**Crystals that contain indium screened by minimum direct gap**

Of 12 crystals that contain indium, one with a minimum direct gap of 0.718 eV, within 0.100 eV, is sought. Each candidate is calculated in turn with HSEsol in VASP. The geometries used here come from a relaxation with PBE.

The mean atomic mass of each candidate is already known:

```
candidate     structure  mean atomic mass (u)
ScInO3         P6_3/mmc                  41.6
ScInN2             R-3m                  46.9
NaInO2             R-3m                  42.5
Sc2AlInN4          Cmmm                  36.0
GaInAsP            Pmm2                  72.6
AlIn3N4            P3m1                  53.4
AlGaInAs3          Imm2                  72.7
GaIn2As2P          P3m1                  80.0
AlInSbP            P3m1                  73.6
AlGa2InAs4          R3m                  72.6
Al2In2SbAs2P         C2                  73.3
Sc2InN3            Immm                  41.1
```

The choice is guided by earlier results for crystals that contain indium, in which those with a higher mean atomic mass mostly have a smaller minimum direct gap. The first candidate is AlInSbP. Its minimum direct gap: 0.558 eV. Since the last result is too low, the next candidate has a lower mean atomic mass: GaInAsP, at 72.6 u, giving 0.766 eV. This meets the target of 0.718 eV, so the search ends with this crystal.